## Choosing the strain along [0001] under uniaxial stress that gives Al5NiCuPt2 (P3m1) a wanted transverse strain

Here the task is to find which strain along [0001] under uniaxial stress gives Al5NiCuPt2 (P3m1) a transverse strain of -0.54 %, within 0.06 %, and PET-MAD-S 1.6 calculations in UPET 0.3.1 do the work. What we have to work with is a fixed set of settings, namely -1.5, -0.75, +0.75 and +1.5 %.

Beginning at +0.75 %, the result is -0.27 %.

The value so far is too high, and since a crystal that is stretched in one direction usually shrinks across it, the next setting to try is +1.5 %, which gives -0.54 %.

This lands close enough to -0.54 %, so we are done after two runs.